Which pressure puts the mean nearest-neighbour distance of LaTiNO2 (Pmma) at 2.0641 Å, within 0.0020 Å? Calculations with PBE in VASP settle it. Runs are only available at 0, 5, 10 and 15 GPa.

First run at 0 GPa, result 2.0882 Å. Pressure usually brings the atoms closer together. With the current value too high, that points to 10 GPa, and the run there gives 2.0651 Å. That meets the target of 2.0641 Å within the tolerance, so no further runs are needed.